To establish the biaxial strain in the (001) plane that gives Sn4TeSe2S (Pmm2) a density of 5.977 g/cm³, within 0.020 g/cm³, a series of PBEsol calculations is run in GPAW. Calculations are available only at -2, -1, 0, +1 and +2 %.

Initially, a run is made at 0 %. It returns 6.130 g/cm³. The value obtained so far is too high. Since stretching a crystal usually lowers its density, the next setting is +2 %, which gives 5.978 g/cm³. With this result inside the tolerance, the search is complete after two runs.